Which of 13 mercury-doped crystals has a change in volume per atom of 0.709 %, within 0.100 %? We calculate the change in volume per atom one candidate at a time with r2SCAN in the unnamed code. For each candidate, the distance to the site's neighbours from earlier calculations is listed here.

\begin{tabular}{lrrr}
\hline
candidate & crystal structure & defect & mean distance to neighbours (Å) \\
\hline
In2CuAu3 & P4mm & Hg-doped, cell of 24 atoms & 2.9470 \\
AuPS4 & I-4 & Hg-doped, cell of 24 atoms & 2.5654 \\
LaGaO3 & R-3c & Hg-doped, cell of 30 atoms & 2.1983 \\
GaInSb2 & Cm & Hg-doped, cell of 24 atoms & 2.7781 \\
In4Sb3As & P-43m & Hg-doped, cell of 32 atoms & 2.7673 \\
RbAu & CsCl type & Hg-doped, cell of 32 atoms & 3.6877 \\
AlGa2InO6 & R3 & Hg-doped, cell of 40 atoms & 2.2298 \\
ScTlS2 & P6\_3/mmc & Hg-doped, +1\% biaxial strain in the (0001) plane, cell of 32 atoms & 2.7024 \\
CdSe & wurtzite & Hg-doped, cell of 36 atoms & 2.6779 \\
Al4Ga2As3P3 & P3m1 & Hg-doped, cell of 48 atoms & 2.5312 \\
AlAgS2 & P3m1 & Hg-doped, cell of 36 atoms & 2.6582 \\
AlGaInP3 & P3m1 & Hg-doped, cell of 24 atoms & 2.5338 \\
Al6InSb7 & R3m & Hg-doped, cell of 56 atoms & 2.7737 \\
\hline
\end{tabular}

The choice is guided by earlier results for mercury-doped crystals, where a larger distance to the site's neighbours mostly went along with a smaller change in volume per atom.

The first candidate is Hg-doped In4Sb3As, with a change in volume per atom of −0.403 %. The result is below the target, which points to a crystal with a smaller distance to the site's neighbours. For Hg-doped Al4Ga2As3P3, with a distance to the site's neighbours of 2.5312 Å, the value obtained is 0.781 %. The value is within the tolerance, so the search ends with this crystal after two runs.